Using SIESTA with LDA, the ionisation energy is calculated for one of 13 films with (11-20) faces after another, until one comes within 0.09 eV of 5.59 eV. All calculations start from structures that had already been relaxed with PBE.

From earlier calculations, the candidates have the following values of band gap.

```
candidate           crystal structure                   film  band gap (eV)
Li2Zn2AsP(11-20)                  R3m                  8.3 Å          1.200
Si3Sn(11-20)                     P3m1        6.1 Å, H-capped          1.924
Zn2SeS(11-20)                       –  8 Å, S at the surface          2.278
AlGa2In2As5(11-20)                R3m                  8.4 Å          1.074
AlGaIn2N4(11-20)                 P3m1                  5.1 Å          0.545
GaAlN2(11-20)                     R3m                  4.7 Å          1.296
MgZn4S5(11-20)                    R3m                  7.8 Å          2.819
AlGa2As3(11-20)                  P3m1                 10.2 Å          0.826
ZnGeO3(11-20)                     R-3                  7.6 Å          1.663
Si5Sn(11-20)                     P3m1        6.0 Å, H-capped          1.414
AlGaAsN(11-20)                    R3m                  3.5 Å          2.131
K4BeAsP(11-20)                    R3m                 14.2 Å          0.359
Mg3Se2S(11-20)                   P3m1                  4.2 Å          3.229
```

Earlier results for films with (11-20) faces show that those with a larger band gap mostly have a higher ionisation energy, which helps guide the choice. The first candidate is AlGaIn2N4(11-20), and its ionisation energy comes out as 5.43 eV. Too low. Moving to a larger band gap, the next choice is AlGa2As3(11-20) (0.826 eV), which yields 5.17 eV. AlGa2As3(11-20) breaks the rule of thumb, moving away from the target. So the band gap is only a rough guide, and the search goes on from here. To bring the value up, a crystal with a larger band gap is needed. AlGa2In2As5(11-20), with a band gap of 1.074 eV, gives 5.20 eV. The value falls short, so the search turns to GaAlN2(11-20), whose band gap is larger at 1.296 eV. Its result is 5.58 eV. So this is the crystal in question, and the search stops after four runs.